**Screening of films with (11-20) faces that contain germanium for a target work function**

The target is a work function of 4.57 eV, with a tolerance of 0.05 eV, and the candidates are 11 films with (11-20) faces that contain germanium. Their work function is calculated individually with PBEsol in GPAW.

The following table lists the candidates together with their mean nearest-neighbour distance, taken from earlier calculations.

```
candidate,crystal structure,film,mean nearest-neighbour distance (Å)
AuGe2SbTe5(11-20),P3m1,6.4 Å,2.716
Ba3Ge8Sn7(11-20),–,"8 Å, Ge at the surface",2.903
Hf2NiPtGe2(11-20),R3m,6.3 Å,2.472
NiRuGe4(11-20),R-3m,6.1 Å,2.437
SnGeSiC(11-20),R3m,11.2 Å,2.062
MgTiAu2Ge2(11-20),R3m,8.6 Å,2.619
GeSiC2(11-20),R3m,9.5 Å,1.711
ZnGeAsP(11-20),R3m,5.9 Å,2.320
CaSiGe(11-20),R3m,7.8 Å,2.591
Si3Ge2C(11-20),P3m1,5.5 Å,2.157
Si3GeSnC3(11-20),P3m1,6.7 Å,1.942
```

Earlier results for films with (11-20) faces that contain germanium show that those with a larger mean nearest-neighbour distance mostly have a smaller work function. This guides the choice of the next candidate.

1. Starting with ZnGeAsP(11-20), one obtains 5.25 eV.
2. The result exceeds the target. The next candidate is therefore AuGe2SbTe5(11-20), whose mean nearest-neighbour distance is larger at 2.716 Å. Its result is 4.48 eV.
3. A straight line through the two latest results reaches the target at a mean nearest-neighbour distance near 2.670 Å. With 2.619 Å, MgTiAu2Ge2(11-20) is the nearest remaining candidate and gives 4.49 eV.
4. The result falls short of the target. The next candidate is therefore Hf2NiPtGe2(11-20), whose mean nearest-neighbour distance is smaller at 2.472 Å. Its result is 4.31 eV.
5. Contrary to expectation, the calculation for Hf2NiPtGe2(11-20) moves the result away from the target. The mean nearest-neighbour distance is therefore not decisive by itself. The search is continued. Being below the target, the result points to a crystal with a smaller mean nearest-neighbour distance. For NiRuGe4(11-20), with 2.437 Å, the calculation gives 4.60 eV.

This is the crystal that was looked for, and the search stops here.